# Search among crystals of space group P6/mmm for a chosen volume per atom

The target is a volume per atom of 14.1 Å³, with a tolerance of 0.5 Å³. The candidates are 10 crystals of space group P6/mmm. The volume per atom comes from r2SCAN calculations in the unnamed code, one crystal at a time.

Each candidate is listed below with its mean atomic mass, which is already known.

| candidate | mean atomic mass (u) |
|---|---|
| GaRu3Ge2 | 86 |
| Mn3CdGe2 | 70 |
| WSe3 | 105 |
| LuCo3B2 | 62 |
| WS3 | 70 |
| AlP2 | 30 |
| TiGa2 | 62 |
| WO3 | 58 |
| SrB2 | 36 |
| TaSi2 | 79 |

Within crystals of space group P6/mmm, the volume per atom is mostly larger where the mean atomic mass is higher. Earlier results show this trend. It guides which candidate comes next.

First candidate: TiGa2, with a volume per atom of 15.5 Å³. This is too high. A crystal with a lower mean atomic mass is next: WO3, with 58 u. It gives 14.9 Å³. The result is above the target. The next candidate should have a lower mean atomic mass. SrB2, at 36 u, gives 14.0 Å³. That is close enough to 14.1 Å³. This crystal is the one looked for.